Task: find the thickness of a film with (001) faces that brings the mean nearest-neighbour distance of ZnO (rock salt) to 2.118 Å (tolerance 0.001 Å). Method: PBEsol, program: Quantum ESPRESSO 7.5. Runs can be carried out at 6.4, 10.7, 14.9 and 19.2 Å and at no other setting.

The first run, at 19.2 Å, gives 2.127 Å.

The first run, made at the end of the available range, gave too high a value. This leaves the settings on one side only. Of these, 10.7 Å is next, and it yields 2.122 Å.

The value moved toward the target but did not reach it. Going further, to 6.4 Å, gives 2.117 Å.

The result lies within the tolerance, and the search stops here, after three runs.